# Finding the biaxial strain in the (001) plane that gives CdTe (zinc blende) a target Poisson's ratio

For CdTe (zinc blende), the Poisson's ratio should come to 0.3376, within 0.0007. Calculations with PBEsol in Quantum ESPRESSO determine the biaxial strain in the (001) plane needed. Calculations are available only at the following settings: 0, +1.2, +2.4 and +3.6 %.

The search begins at 0 %, with a result of 0.3486. Starting at an extreme setting gave a value above the target. The remaining candidates therefore all lie on one side, and +2.4 % is tried next. The result is 0.3379. This lies within the tolerance of the target, so the search ends after two runs.